Among 13 crystals of space group Pmm2, which one reaches a bulk modulus of 326.33 GPa, within 9.00 GPa? Candidates are calculated one by one with PET-OMAD-S in UPET. Here is the volume per atom for each candidate, taken from earlier calculations:

```
candidate   volume per atom (Å³)
AlGa3Sb2N2                 18.39
Ta5WN6                     10.54
Ta2ReMoP4                  14.63
ZrTiMo2Si4                 15.51
AlInBiAs                   29.78
LiScTeS                    21.70
AgPtW2                     15.42
Cu3Ag3Sn2                  16.07
Ta3NbSi4                   15.63
Ta3VSi4                    14.94
AlIn3Sb3P                  30.68
In7BAs8                    26.13
AlIn3Sb2PN                 24.56
```

Earlier results for crystals of space group Pmm2 show that those with a larger volume per atom mostly have a lower bulk modulus, which helps guide the choice.

1. The first candidate is LiScTeS, and its bulk modulus comes out as 53.18 GPa.
2. With the last result too low, Ta5WN6 follows (volume per atom 10.54 Å³, which is smaller), and it gives 325.87 GPa.

This crystal matches 326.33 GPa within tolerance, which ends the search.